Target: a density of 6.392 g/cm³, within 0.100 g/cm³. Candidates: 11 crystals with the rock-salt structure. Method: BLYP+D3(BJ) in VASP, one calculation per candidate. The mean atomic mass of each candidate is already known and is listed below.

| candidate | mean atomic mass (u) |
|---|---|
| YSe | 84 |
| ZrB | 51 |
| TaN | 97 |
| MgO | 20 |
| CdSe | 96 |
| SnTe | 123 |
| TiH | 24 |
| InAs | 95 |
| ZrC | 52 |
| MgSe | 52 |
| EuS | 92 |

Among crystals with the rock-salt structure, a higher mean atomic mass has mostly gone with a higher density in earlier results. That is used here to pick candidates. For the first candidate, InAs, the calculated density is 6.767 g/cm³. Too high, so the next pick has a lower mean atomic mass. That is EuS, at 92 u, and it comes out at 6.327 g/cm³. That is a match, which ends the search after two runs.